Among 9 crystals that contain sulfur, I looked for one with a band gap of 2.68 eV (within 0.10 eV), calculating candidates one by one with rVV10 in Quantum ESPRESSO. These values refer to structures relaxed beforehand with PBEsol.

For guidance, the table gives the known mean atomic mass of every candidate.

```
candidate    structure  mean atomic mass (u)
LiBePS4            I-4                    25
Al2CS              R3m                    25
LiCdPS4            I-4                    40
Hg4SnTeS4          R3m                   118
Zn3HgTe3S         P3m1                   101
Sb2TeSeS        P2_1/m                    96
Ge4SnTeS4          R3m                    67
MgS        zinc blende                    28
Sb4SeS              Pc                   100
```

For crystals that contain sulfur, previous results indicate that the mean atomic mass and the band gap tend to move in opposite directions: where the mean atomic mass is higher, the band gap is mostly smaller. This informs the order of candidates. The first candidate is MgS, with a calculated band gap of 3.34 eV. Since the result is above the target, I chose a crystal with a higher mean atomic mass, namely LiCdPS4 (40 u), which gave 2.75 eV. This crystal is accordingly the one that was being looked for, and no further candidates need to be examined.